Finding the pressure at which CoRu7 (Im-3m) reaches a target volume per atom

Our aim is to find the pressure at which CoRu7 (Im-3m) has a volume per atom of 13.30 Å³, within 0.02 Å³. To this end we carry out a series of PBEsol calculations in VASP 6.6.1. The only settings at which we can run the calculation are 0, 2.5, 5, 7.5 and 10 GPa.

We begin at 0 GPa, where the calculation yields 13.41 Å³. We know that pressure lowers the volume per atom. With the current value too high, this points us toward 5 GPa, and the run there gives 13.19 Å³. The straight line through the two most recent runs crosses the target at about 2.5 GPa. Taking the closest available setting, 2.5 GPa, we find 13.30 Å³. The result therefore lies close enough to the target of 13.30 Å³, and we stop after three runs.